The goal: among 12 sheets that contain sulfur, find an electron affinity of 5.177 eV. Within 0.050 eV is fine. The electron affinity comes from vdW-DF-cx, run in SIESTA, candidate by candidate. Structures first, then these numbers. The structures were relaxed with PBE+D3(BJ).

Each candidate has a known band gap from earlier calculations. They are listed below.

```
candidate                form  band gap (eV)
WS2              single layer          1.965
SnS2                 3 layers          1.387
HfS2                 2 layers          1.061
ZrHf3S8          single layer          1.085
In2SeS           single layer          1.798
Sn5Se3S7         single layer          0.963
InS        parallel, S over S          1.587
Sn2SeS3              3 layers          1.152
MoTeS                2 layers          0.833
WMoS4                2 layers          1.242
Hf2TiSnS8        single layer          0.593
W2MoS6           single layer          1.857
```

Earlier results for sheets that contain sulfur show a pattern. Those with a larger band gap mostly have a smaller electron affinity. We use that to pick the next candidate. Let's begin with Hf2TiSnS8. We get 5.805 eV. Above target. Next is HfS2, whose band gap is larger, at 1.061 eV. We get 5.200 eV. That matches 5.177 eV. This is the one. It took two runs.